The search concerns which of 12 crystals that contain aluminium has an elastic constant C11 of 106 GPa to within 6 GPa. Candidates are evaluated one by one using MACE-MPA-0 in MACE. For each candidate, the formation energy obtained in earlier calculations is summarised in the table below.

```
candidate,structure,formation energy (eV/atom)
AlCuC2O6,R-3,-1.6693
Al4Sn,I4/mmm,0.1032
SrHfAl2O6,P4/mmm,-3.0518
Al3GaIn3Sb7,R3m,-0.1293
Al2Co,CdI2 type,-0.2173
AlGaAu,P4mm,-0.1560
La2MnAl8,P4/mmm,-0.2798
Ti2NbAl3,P-3m1,-0.2672
AlGa4P5,I-4,-0.4703
Sc2AlGa3P6,P31m,-0.5863
AlGa4P2N3,R3m,-0.4377
LiAlGe,half-Heusler,-0.2625
```

Earlier results for crystals that contain aluminium show that a higher formation energy mostly goes with a lower elastic constant C11, and this trend is used to guide the choice of candidates.

1. SrHfAl2O6 is calculated first and gives 299 GPa.
2. A higher formation energy is sought next because the value is too high, and Sc2AlGa3P6, with a formation energy of -0.5863 eV/atom, gives 103 GPa.

This crystal is therefore the one sought, and the search was ended after two runs.